Lattice parameter c of HfSiO4 (P-3m1) as a function of pressure

The lattice parameter c of HfSiO4 (P-3m1) depends on the pressure. The setting at which it reaches 10.094 Å, within 0.001 Å, is located here by calculations with PBEsol in CP2K 2026.2. It should be understood that results can be obtained solely at 0, 0.5, 1 and 2 GPa.

The first run, at 0 GPa, gives 10.103 Å. At this stage the result is too high. It is known that pressure usually shortens the lattice parameters, and the search therefore moves to 0.5 GPa, where the value is 10.097 Å. The last step went in the right direction but not far enough. The next run, at 1 GPa, gives 10.092 Å. Although the target of 10.094 Å is enclosed by the results for 0.5 GPa and 1 GPa, two neighbouring settings, both miss the tolerance. The best available setting is therefore 1 GPa, with 10.092 Å. By linear interpolation, the target would be reached at about 0.80 GPa.

A complete list of the runs, arranged in the order in which they were made, is given below.

```
pressure (GPa),c (Å)
0,10.103
0.5,10.097
1,10.092
```